The task is to determine at which strain along [001] under uniaxial stress the band gap of Al4SbAs2P (Pm) comes to 1.157 eV within 0.006 eV. Each run is an HSE06@PBE calculation in GPAW. We start from structures that had already been relaxed with PBEsol. In this exercise the calculations can be carried out only at the settings -0.75, 0, +0.75 and +1.5 %, so the answer must be chosen from among these values.

A first calculation at +0.75 % yields 1.195 eV.

That lies too high, but with only one result we cannot yet tell which way to move. A second run at +1.5 % gives 1.154 eV. This is within the tolerance of the target, so the search ends here.